Target for TiSi4C5 (R3m): mean nearest-neighbour distance of 1.879 Å, tolerance 0.002 Å. The setting varied is biaxial strain in the (0001) plane. Calculations use PBEsol in VASP. We can compute at -2, -1, 0, +1 and +2 %, and at no setting in between.

The starting run, at 0 %, yields 1.901 Å. Current result: too high. Because stretching a crystal usually moves its atoms apart, -2 % is the setting to try next. The run gives 1.879 Å. This result is close enough to 1.879 Å, and the search ends.